## The share of Ge replaced by Si at which MgGeN2 (Pna2_1) attains a given mean nearest-neighbour distance

The question is at which share of Ge replaced by Si the mean nearest-neighbour distance of MgGeN2 (Pna2_1) reaches 1.839 Å, within 0.002 Å. Calculations with PET-OMat-S in UPET 0.3.1 answer it. Calculations are available only at 0, 25, 50, 75 and 100 %.

The initial run at 25 % yields 1.891 Å. This is too high, and a single run does not show which way to go, so a second run is made at 75 %. It gives 1.845 Å. The step moved toward the target without reaching it. Going further, to 100 %, gives 1.835 Å. Between the neighbouring settings 75 % and 100 % the value passes through the target of 1.839 Å, but neither result is within the tolerance. Of the two, 100 % comes closest, with 1.835 Å. Interpolating linearly, the target would be reached near 90 %.